Lattice parameter c of CaCuSO (Pmmm) as a function of pressure

Which pressure gives CaCuSO (Pmmm) a lattice parameter c of 4.267 Å within 0.020 Å? Calculations with PBE in VASP answer this. Only 0, 5, 10, 15 and 20 GPa can be used as settings for the runs.

At 20 GPa, the first calculation yields 4.166 Å.
The search moves to 10 GPa, because the value is too low and pressure usually shortens the lattice parameters. The result there is 4.274 Å.
That matches the target of 4.267 Å within the tolerance, and the search stops here.
Exactly 4.267 Å would lie at about 10.65 GPa, interpolated between the runs.